The density of CaMg2Sb2 (P-3m1) as a function of biaxial strain in the (0001) plane

The goal is a density of 4.129 g/cm³ for CaMg2Sb2 (P-3m1), within 0.006 g/cm³. We vary the biaxial strain in the (0001) plane and calculate with LDA in CP2K. Calculations are available only at -1.5, -1, -0.5 and 0 %.

At -0.5 %, the result is 4.088 g/cm³. The value so far is too low. Since stretching a crystal usually lowers its density, the next run uses -1 %. It gives 4.117 g/cm³. The direction is right. The step was not large enough, so we continue to -1.5 %. It gives 4.149 g/cm³. Results for -1.5 % and -1 % enclose the target of 4.129 g/cm³. These settings are neighbours, and both miss the tolerance. The best result is 4.117 g/cm³, for -1 %. Interpolating linearly gives an estimate of about -1.19 %.